For InSe (R3m), we search for the biaxial strain in the (10-10) plane that brings the minimum direct gap to 0.797 eV, accepting any result within 0.004 eV. All runs use r2SCAN+D3(BJ) in VASP 6.6.1. Runs are available at -2.4, -1.2, 0, +1.2 and +2.4 % and at no other settings.

A first calculation at +1.2 % returns 0.841 eV. The value lies above the target. One point does not show the direction of change, so we try -1.2 % next and get 0.796 eV. With this result inside the tolerance, we stop after two runs.